### Screening crystals that contain aluminium for a target band gap

Here we search 13 crystals that contain aluminium for a band gap of 1.4 eV, allowing 0.1 eV either way. Every calculation is a PBE+D4 run in CP2K, made for one candidate before moving on.

From earlier calculations, the mean nearest-neighbour distance of each candidate is already known, as listed below.

```
candidate    structure  mean nearest-neighbour distance (Å)
Al3Ga2P5         I-4m2                                 2.35
LiAl             Fd-3m                                 2.72
Al2GaSb2As        P3m1                                 2.56
Li3Al2GaO6        P31m                                 1.79
AlGaCu2O4           Pc                                 1.85
Al5In2Sb5P2         Cm                                 2.55
Al3GaInSb5          Cm                                 2.68
AlGaAg2O4           Pc                                 1.93
CaAlCuAs2         Pmmm                                 2.62
AlBN2            P-3m1                                 1.65
AlGa2As3          P3m1                                 2.46
RbLaAl2As2          Pm                                 2.78
AlGa3In2Sb6       P31m                                 2.69
```

For crystals that contain aluminium, earlier results indicate that the band gap is mostly smaller where the mean nearest-neighbour distance is larger. We let this steer the search. The search opens with AlGaAg2O4, which gives 0.5 eV. That is too low, so we turn to a crystal with a smaller mean nearest-neighbour distance: Li3Al2GaO6, whose mean nearest-neighbour distance is 1.79 Å. It gives 1.4 eV. This is the crystal that meets the target of 1.4 eV, and we stop after two runs.